The task is to find the biaxial strain in the (100) plane at which Si5Ge3 (Cm) has a density of 3.38 g/cm³, within 0.01 g/cm³. Each trial is a PET-OMat-S calculation in UPET. We are restricted to the settings -1.5, 0, +1.5 and +3 %, since runs are possible at these and at no others.

Starting at 0 %, the result is 3.30 g/cm³.

It is known that stretching a crystal usually lowers its density. With the present result too low, that points us towards −1.5 %, and the calculation there gives 3.38 g/cm³. We are within the tolerance, so the search is complete.